Out of 13 crystals of space group Cm, which one has a Young's modulus of 172 GPa, within 10 GPa? We calculate Young's modulus one candidate at a time with PET-OMat-S in UPET 0.3.1.

From earlier calculations we already know the mean nearest-neighbour distance for every candidate. The table lists them.

```
candidate,mean nearest-neighbour distance (Å)
Sn4TeSe2S5,2.66
SiGe5Sn6,2.60
Zn4Be2TeSe3S2,2.31
Nb3CrC2,2.10
YAlIn2N4,2.05
Ge7C,2.25
MnCoNi2B2,2.12
Fe3CoNiPd,2.51
Cd4Te2SeS,2.70
Al2PN,2.03
W2MoSi5Ge,2.61
AlGaB4As6,2.16
Nb3CrC2N2,2.15
```

Earlier results for crystals of space group Cm show that those with a larger mean nearest-neighbour distance mostly have a lower Young's modulus. We can use that to guide the choice.

We begin with Zn4Be2TeSe3S2 and get a Young's modulus of 82 GPa. Too low. Next is MnCoNi2B2, whose mean nearest-neighbour distance is smaller at 2.12 Å, and it gives 244 GPa. A linear estimate from the last two runs points to a mean nearest-neighbour distance of around 2.20 Å. So next is AlGaB4As6, at 2.16 Å, and the result is 173 GPa. So the search stops here: this crystal is the one, found after three runs.